Volume per atom of InP (zinc blende) as a function of share of In replaced by Al

This section describes a search for the share of In replaced by Al that brings the volume per atom of InP (zinc blende) to 21.82 Å³, within 0.30 Å³. All runs use PBEsol in SIESTA. Calculations are available only at the following settings: 0, 25, 50, 75 and 100 %.

At 100 %, the starting point, the calculation returns 20.72 Å³.

With the first run placed at the limit of the range and its value below the target, the choice of direction is fixed. The workflow proceeds to 50 %, for which the result is 23.10 Å³.

On a linear estimate from the last two runs, the target lies near 77 %. The closest setting available is 75 %, and the result there is 21.87 Å³.

The result matches the target within the tolerance, and the workflow stops after three runs.